Finding the biaxial strain in the (110) plane that gives SiGe (zinc blende) the volume per atom I want

The aim is to locate the biaxial strain in the (110) plane for which the volume per atom of SiGe (zinc blende) comes to 21.414 Å³ within 0.070 Å³, using PET-OMAD-S in UPET 0.3.1. The choice is restricted to -1.2, 0, +1.2 and +2.4 %, since those are the only settings at which runs can be made.

The search begins at 0 %, which gives 21.205 Å³. At this point the result is too low. We know that stretching a crystal usually gives it more volume, so the search moves to +1.2 %, and that run gives 21.573 Å³. Since 0 % and +1.2 % are neighbours and their results fall on either side of 21.414 Å³, there is no setting left between them to try. Neither is within the tolerance, so the best we can report is +1.2 % with 21.573 Å³, along with a linear estimate of about +0.7 % for where the target would be reached.